Which of 10 crystals that contain ruthenium has an elastic constant C12 of 382 GPa, within 3 GPa? We calculate elastic constant C12 for one candidate at a time, at the MACE-MPA-0 level with MACE.

From earlier calculations, the formation energy of every candidate is already known and is given in the following table.

| candidate | structure | formation energy (eV/atom) |
|---|---|---|
| NiPd2RuGe2 | P-4m2 | -0.3388 |
| Ti2Al5Ru | P4/mmm | -0.3760 |
| Ru4Si3Pb | R3 | -0.2478 |
| SrRu2PbO6 | Fm-3m | -1.4578 |
| Ba3Ru2SnO9 | P-3m1 | -1.9883 |
| FeRu2Sn | Heusler | 0.0008 |
| RuWN2 | P4/mmm | 0.3419 |
| KRu2BiO6 | P4/mmm | -1.2071 |
| TiCo3Ru3Mo | P-4m2 | -0.1047 |
| NiRu4Si10 | I4/m | -0.4048 |

The choice of candidates relies on a trend from earlier results for crystals that contain ruthenium: a higher formation energy mostly goes with a higher elastic constant C12.

The first candidate, FeRu2Sn, gives an elastic constant C12 of 156 GPa. Since the value is too low, RuWN2 is tried next, having a higher formation energy of 0.3419 eV/atom. It yields 380 GPa. Matching the target of 382 GPa, this crystal is the one sought, found after two runs.